Target refractive index within crystals of space group Fm-3m

Target: a refractive index of 1.47, within 0.03, among 12 crystals of space group Fm-3m. Candidates are run one by one with PBE in Quantum ESPRESSO.

The table lists the band gap of every candidate, taken from earlier calculations.

```
candidate  band gap (eV)
Rb2TeF6              4.1
Cs2PtCl6             2.0
Ba2ScNbO6            2.7
Cs2SnCl6             2.6
Cs2NaYCl6            5.1
Na2TiCl6             2.0
Rb2TeCl6             2.6
Ba2YTaO6             3.5
K2SiF6               7.2
K2MgZnF6             5.5
Sr2AlSbO6            1.8
Rb2TeBr6             2.1
```

Earlier results for crystals of space group Fm-3m show that those with a larger band gap mostly have a lower refractive index. This guides the choice here. The first candidate is Ba2YTaO6. Its refractive index comes out at 2.14. Too high, so next is K2SiF6, with its larger band gap (7.2 eV). It comes out at 1.36. Below the target. A smaller band gap is tried with Cs2NaYCl6 (5.1 eV), which gives 1.64. That is too high, so a crystal with a larger band gap is next: K2MgZnF6, at 5.5 eV. It gives 1.48. With this result the search is complete: this crystal meets 1.47.